**Minimum optical phonon frequency screening of crystals of the Cu3Au type against a target value**

This section searches 10 crystals of the Cu3Au type for one with a minimum optical phonon frequency of 105.43 cm⁻¹ within 3.00 cm⁻¹. Each candidate's minimum optical phonon frequency is calculated in turn with PET-OMat-S, using UPET. Earlier calculations give the following values of mean nearest-neighbour distance for the candidates.

\begin{tabular}{lr}
\hline
candidate & mean nearest-neighbour distance (Å) \\
\hline
YAu3 & 3.083 \\
IrRu3 & 2.703 \\
Co3W & 2.539 \\
ZrZn3 & 2.879 \\
FeAg3 & 2.871 \\
FeAu3 & 2.877 \\
Ta3Cu & 2.878 \\
Co3Ir & 2.558 \\
PdRu3 & 2.710 \\
Al3Rh & 2.738 \\
\hline
\end{tabular}

For crystals of the Cu3Au type, previous results indicate that the minimum optical phonon frequency is mostly lower where the mean nearest-neighbour distance is larger, and the search makes use of this.

The first candidate is Ta3Cu, whose minimum optical phonon frequency comes out at 135.15 cm⁻¹. Since the result is above the target, YAu3 is chosen next for its larger mean nearest-neighbour distance of 3.083 Å. Its result is 55.75 cm⁻¹. With the value below the target, a candidate with a smaller mean nearest-neighbour distance is needed, and ZrZn3 (2.879 Å) gives 96.75 cm⁻¹. No crystal meeting the requirement was identified. The results gathered so far, together with the selection rule, indicate a mean nearest-neighbour distance in the range 2.878 Å to 2.879 Å. There is no untried candidate in that range. Of the crystals examined, ZrZn3 came nearest, at 96.75 cm⁻¹.